Effective hole mass as a selection criterion for crystals with the cubic perovskite structure

Problem: from 11 crystals with the cubic perovskite structure, find a crystal with an effective hole mass of 0.085 mₑ (tolerance 0.020 mₑ). The effective hole mass is computed with PBEsol in VASP 6.6.1 for one candidate at a time. Earlier calculations give the following values of band gap for the candidates.

```
candidate	band gap (eV)
TlPbI3	1.1
CsGeCl3	0.6
TiSnO3	1.0
CsPbCl3	1.8
CsSnF3	1.3
TlPbBr3	1.4
KSnF3	1.5
CsPbBr3	1.4
CsMgF3	6.9
RbPbBr3	1.4
CsCdCl3	1.7
```

Among crystals with the cubic perovskite structure, earlier results show a common trend: the larger the band gap, the larger the effective hole mass, in most cases. This trend directs the search.

The search begins with KSnF3, and the result is 0.205 mₑ.

Since the value exceeds the target, we turn to a crystal with a smaller band gap, TlPbI3 (1.1 eV). Its result is 0.098 mₑ.

This matches the target of 0.085 mₑ within the tolerance. The crystal sought has been found.